This search goes through 13 crystals that contain palladium one at a time, calculating the maximum atomic spin moment with LDA in FLEUR, until one reaches 2.9 μB within 0.1 μB. The geometries used here come from an earlier relaxation with PBE. Earlier calculations give the following values of density of states near the Fermi level for the candidates.

```
candidate           DOS within 0.2 eV of the Fermi level (states/eV per atom)
NiPd (WC type)                                                           2.06
FeCoPd2 (Pmm2)                                                           0.95
Co2Ni2PdPt3 (Pmm2)                                                       1.52
CoNiPd2 (P4/mmm)                                                         1.59
NiPd3 (Cu3Au type)                                                       1.92
CoNiPd (P3m1)                                                            1.30
MnPd (R-3m)                                                              0.81
MnFe2Pd3 (P2/m)                                                          0.70
CoNi2Pd (P-6m2)                                                          1.33
Sr2PdIrO6 (I4/m)                                                         0.74
Fe2CoPd (P-6m2)                                                          1.26
FePd (R-3m)                                                              0.93
Fe2CoPd (R3m)                                                            1.10
```

Previous results suggest that, for crystals that contain palladium, the maximum atomic spin moment is mostly smaller where the density of states near the Fermi level is higher. Candidates are picked with this in mind.

1. First up is Fe2CoPd (R3m), which gives 2.7 μB.
2. Too low. Moving to a lower density of states near the Fermi level, we try FeCoPd2 (0.95 states/eV per atom), which gives 2.9 μB.

That matches the target of 2.9 μB. Search closed after two runs.